### Finding a crystal of a chosen minimum direct gap among crystals that contain oxygen

The 13 candidates are crystals that contain oxygen, and the aim is a minimum direct gap of 3.6 eV within 0.1 eV. Calculations use PBE in VASP, one candidate per run.

Values of formation energy from earlier calculations are given for each candidate in the table below.

```
candidate            formation energy (eV/atom)
Cd4SiGeO8 (I-4)                         -1.5837
MgTa2O6 (P4_2/mnm)                      -2.8851
Li2HfO3 (C2/c)                          -2.8410
Mg3HgO4 (Cmmm)                          -1.9600
CdTiO3 (R3c)                            -2.2327
ZrHf2O6 (P-3m1)                         -3.4491
K2TaSbO6 (P4/mmm)                       -2.0919
HfSO (P2_13)                            -2.5677
KCO2 (Pbam)                             -1.6027
LaSc2BiO6 (P3m1)                        -2.7662
GaInCu2O4 (P-3m1)                       -1.1855
Li2Pt4BiAsO8 (P4mm)                     -1.0083
CaLi2GeO4 (I-42m)                       -2.2538
```

Earlier results for crystals that contain oxygen show that those with a higher formation energy mostly have a smaller minimum direct gap. This was used to guide the choice.

The search starts with Cd4SiGeO8, for which a minimum direct gap of 1.4 eV is obtained. Below target, so the next candidate has a lower formation energy: LaSc2BiO6 at -2.7662 eV/atom, giving 2.0 eV. Too low. Next comes ZrHf2O6, whose formation energy is lower (-3.4491 eV/atom). Result: 3.7 eV. This crystal matches the target, so the search is stopped. Total: three runs.